For Fe2CoNi (P4/mmm), the biaxial strain in the (110) plane giving a volume per atom of 10.525 Å³ within 0.030 Å³ is located with PBEsol calculations in VASP. Computations were restricted to -4.5, -3, -1.5 and 0 %.

Starting at 0 %, the result is 10.971 Å³. The value so far is too high. Since stretching a crystal usually gives it more volume, the next setting is −1.5 %, which gives 10.757 Å³.

A linear estimate from the last two runs puts the target at about −3.1 %. The nearest setting available is −3 %, which gives 10.541 Å³. This is within tolerance of the target, and the search ends.